Maximum atomic spin moment of CoIr2Ru3 (P-3m1) as a function of strain along [0001] under uniaxial stress

The aim is to find the strain along [0001] under uniaxial stress at which CoIr2Ru3 (P-3m1) has a maximum atomic spin moment of 1.384 μB, within 0.006 μB. Method: PBEsol in Quantum ESPRESSO 7.5. The search is limited to -1.5, -0.75, 0, +0.75 and +1.5 %, as runs at other settings are not possible.

Starting at 0 % gives 1.442 μB. The value is above the target. With one run the direction is unknown, so a second run follows at +1.5 %. It gives 1.506 μB. The last two results, joined by a straight line, hit the target at about -1.36 %. A run at -1.5 %, the nearest setting, gives 1.383 μB. That result is close enough to 1.384 μB. The search stops after three runs.